Target mean nearest-neighbour distance among crystals of three elements

The aim is to find, among 10 crystals of three elements, one with a mean nearest-neighbour distance of 2.766 Å (tolerance 0.040 Å). Candidates are calculated one by one using PBEsol in Quantum ESPRESSO. The candidates and their previously known mean atomic mass are listed here.

| candidate | structure | mean atomic mass (u) |
|---|---|---|
| Ga2InN3 | P-3m1 | 49.4 |
| Nb2Pd3S8 | Pbam | 58.6 |
| NaLi2Sb | Heusler | 39.7 |
| Cd6Te5Se | P3m1 | 116.0 |
| Ca4ZrO6 | R-3c | 31.6 |
| Al2SbP | P3m1 | 51.7 |
| AlNi6Cu | P4/mmm | 55.3 |
| Si3Sn3N8 | R3 | 39.5 |
| HfSi5N8 | I-4 | 30.8 |
| Sc3InN4 | P4/mmm | 38.2 |

Earlier results for crystals of three elements show that those with a higher mean atomic mass mostly have a larger mean nearest-neighbour distance, and this guided the choice of candidates.

The first candidate is Sc3InN4, with a mean nearest-neighbour distance of 2.222 Å.

Too low. Moving to a higher mean atomic mass, the search takes Nb2Pd3S8, at 58.6 u, which returns 2.350 Å.

To bring the value up, a candidate with a higher mean atomic mass is needed. Cd6Te5Se, whose mean atomic mass is 116.0 u, gives 2.769 Å.

That matches 2.766 Å closely enough, so the search stops after three runs.